Which strain along [1-100] under uniaxial stress gives HfAl (WC type) a volume per atom of 19.01 Å³, within 0.01 Å³? Runs with PBEsol in GPAW 26.7.0 settle this. Calculations can only be run at the following settings: -2, -1, 0, +1 and +2 %.

The first run, at 0 %, gives 19.09 Å³. At present the value is too high. It is known that stretching a crystal usually gives it more volume, so the search moves to -2 %. This gives 19.02 Å³. The result agrees with the target of 19.01 Å³ within the tolerance, so no further runs are needed.